# Adjusting the strain along [001] under uniaxial stress to set the volume per atom of Cr2Al (I4/mmm)

In this section, the strain along [001] under uniaxial stress was sought at which the volume per atom of Cr2Al (I4/mmm) reached 12.279 Å³ to within 0.005 Å³. The runs were made with r2SCAN+rVV10 in VASP. Only the settings 0, +0.5, +1 and +1.5 % were open to calculation.

The value obtained in the first run, at 0 %, was 12.215 Å³.

The value obtained so far was too low. Since stretching a crystal usually gives it more volume, the next run used +0.5 %, which gave 12.246 Å³.

A straight line through the two most recent runs met the target at roughly +1.03 %. Since +1 % was the nearest available setting, it was taken next. It gave 12.277 Å³.

Since the value was within the tolerance, the search concluded, having required three runs in all.